We look for a net spin moment per atom of 1.0 μB, within 0.1 μB, among 9 crystals of space group C2/m. The candidates are calculated one after the other with r2SCAN, run in VASP. Earlier calculations provide a useful starting point. The table lists the volume per atom of every candidate.

```
candidate  volume per atom (Å³)
CuCrO2                     10.9
MnSbS2Br                   23.5
HfTi2VO8                   10.8
ScFeAu2O4                  13.2
Ca2LaRuO6                  13.9
La2AlFeO6                  11.5
CaFeClO2                   16.4
Al2FeRuO6                  12.1
CrPdO2                     11.2
```

In earlier results for crystals of space group C2/m, crystals with a larger volume per atom mostly show a larger net spin moment per atom. The choice of candidate follows this trend. The search opens with ScFeAu2O4, whose net spin moment per atom turns out to be 0.0 μB. Too low. To bring the value up, we move to a larger volume per atom. The next candidate is MnSbS2Br with 23.5 Å³, and it gives 1.0 μB. That is close enough to 1.0 μB, and the search ends with this crystal.